### Finding the right pressure for the volume per atom of K3NaCr2O8 (P-3m1)

To find the pressure at which K3NaCr2O8 (P-3m1) has a volume per atom of 13.9 Å³ (within 0.1 Å³), I did a series of r2SCAN runs with VASP. Bear in mind that the only settings available for runs are 0, 1.5, 3, 4.5 and 6 GPa.

Starting at 0 GPa, I obtained 15.7 Å³. So far the value had come out too high. As pressure lowers the volume per atom, the sensible next step was 3 GPa, and that run gave 14.6 Å³.

Drawing a straight line through the last two results gives about 4.9 GPa for the target. The closest setting I could use was 4.5 GPa, and there the result was 14.2 Å³. A straight line through the last two runs reaches the target at about 5.6 GPa. The nearest available setting is 6 GPa, which gave 13.9 Å³. That falls within the tolerance, so no further runs were needed.